### The biaxial strain in its plane required for a target ionisation energy in MoS2 (single layer)

To locate the biaxial strain in its plane that brings the ionisation energy of MoS2 (single layer) to 5.740 eV (tolerance 0.010 eV), we carried out a series of PBE calculations with Quantum ESPRESSO. Calculations are available only at the following settings: 0, +1.5, +3 and +4.5 %.

At 0 %, the calculation gives 5.942 eV. Since the initial calculation was performed at the extreme setting and already exceeded the target, the search could continue in one direction only. The setting +1.5 % was examined next and yielded 5.835 eV. A straight line through the last two runs reaches the target at about +2.8 %. The nearest available setting, +3 %, gives 5.746 eV. This agrees with the target of 5.740 eV within the tolerance, and the search ends after three runs.

The complete set of runs is given in the following table, ordered as they were performed.

| strain (%) | ionisation energy (eV) |
|---|---|
| 0 | 5.942 |
| 1.5 | 5.835 |
| 3 | 5.746 |